Target: a density of 3.54 g/cm³, within 0.10 g/cm³. The candidates are 10 crystals that contain fluorine. Their density is calculated one by one with MACE-MPA-0+D3(BJ) in MACE. For all candidates, the mean atomic mass is known in advance. The values follow.

```
candidate         structure  mean atomic mass (u)
Rb2LiFeF6             P-3m1                    35
VOF                     R-3                    29
KMgF3      cubic perovskite                    24
Rb2MnF4              I4/mmm                    43
Cs2CdF4              I4/mmm                    65
K2InAgF6              Fm-3m                    41
Na2InAgF6             Fm-3m                    38
PbF4                 I4/mmm                    57
BeF2                 P3_121                    16
Ag5I2F3                Immm                    85
```

Earlier results cover crystals that contain fluorine. In them, a higher density usually accompanies a higher mean atomic mass. That trend guides which candidate comes next. First candidate: Rb2MnF4. The calculation gives 3.85 g/cm³. This lies above the target. The search moves to a lower mean atomic mass. The candidate is Na2InAgF6 (38 u), and it gives 3.60 g/cm³. This crystal is the one sought. The search ends.